This section searches 14 crystals with the half-Heusler structure that contain nitrogen for a lattice parameter a of 5.3086 Å within 0.0200 Å, calculating one candidate at a time with PBEsol in Quantum ESPRESSO. The table below gives the known mean atomic mass of every candidate.

```
candidate  mean atomic mass (u)
ZnCuN                      47.6
LiHgN                      73.8
NaZnN                      34.1
ZrNF                       41.4
ZnAgN                      62.4
MgCuN                      34.0
TiNF                       27.0
HfNF                       70.5
LiCdN                      44.5
MgAgN                      48.7
LiZnN                      28.8
MgAuN                      78.4
LiMgN                      15.1
SnNF                       50.6
```

Earlier results for crystals with the half-Heusler structure that contain nitrogen show that those with a higher mean atomic mass mostly have a larger lattice parameter a. This guides the choice of the next candidate.

1. For NaZnN, the first candidate, the calculation gives 5.2719 Å.
2. Too low a result calls for a higher mean atomic mass. The candidate ZrNF, at 41.4 u, gives 5.1502 Å.
3. Against the expected tendency, ZrNF lies further from the target than the previous candidate. The mean atomic mass is thus not the only factor, and the search goes on. Since the value is too low, the search moves to a higher mean atomic mass and takes MgAgN (48.7 u), which yields 5.4447 Å.
4. A linear estimate from the last two results puts the target near a mean atomic mass of 45.3 u. The closest remaining candidate is LiCdN, with 44.5 u, which yields 5.3080 Å.

The crystal sought has thereby been found, after four runs in total.